Finding a target density for GaS (P6_3/mmc) by varying the biaxial strain in the (0001) plane

Using PBE+D3(BJ) in VASP, we calculate the density of GaS (P6_3/mmc) at several settings of the biaxial strain in the (0001) plane, looking for the one that gives 3.725 g/cm³ within 0.010 g/cm³. Runs are available at 0, +1.5, +3 and +4.5 % and at no other settings.

To begin, we try 0 %. The result is 3.936 g/cm³.

The result is too high, and stretching a crystal usually lowers its density. Following that, we choose +3 % for the next run and obtain 3.770 g/cm³.

A linear estimate from the last two runs points to about +3.8 %. The nearest setting available is +4.5 %, and there the result is 3.697 g/cm³.

This search does not succeed. The neighbouring settings +3 % and +4.5 % give results on either side of the target of 3.725 g/cm³, but both are outside the tolerance. The closer result belongs to +4.5 %, at 3.697 g/cm³. Joining the two results with a straight line, we would expect the target at about +3.9 %.